The aim is the pressure at which BaTiO3 (Amm2) has a lattice parameter a of 3.9782 Å (tolerance 0.0020 Å). Runs were done with SevenNet-l3i5+D3(BJ) in SevenNet 0.13.0. The setting can only take the values 0, 3, 6 and 9 GPa.

At 9 GPa the result is 3.9433 Å. Current result: too low. Pressure usually shortens the lattice parameters, so the correction points one way, and 6 GPa is the next run. It gives 3.9561 Å.

From a linear estimate the target lies at about 0.8 GPa, so next is 0 GPa, the closest available. It gives 3.9777 Å. That is close enough to 3.9782 Å to be within the tolerance, so no further runs are needed.